For GdScO3 (Pnma), the share of Gd replaced by Y giving a Debye temperature of 561 K within 5 K is located with r2SCAN calculations in the unnamed code. Results can be obtained at 0, 25, 50, 75 and 100 % and at no intermediate or additional settings.

A first run is made at 100 %, giving 613 K. The opening run at the outermost setting gave too high a value. The search was accordingly continued on the only side left, with 50 %, for which 562 K was obtained. The target of 561 K is thus met within the tolerance, and the search is concluded after two runs.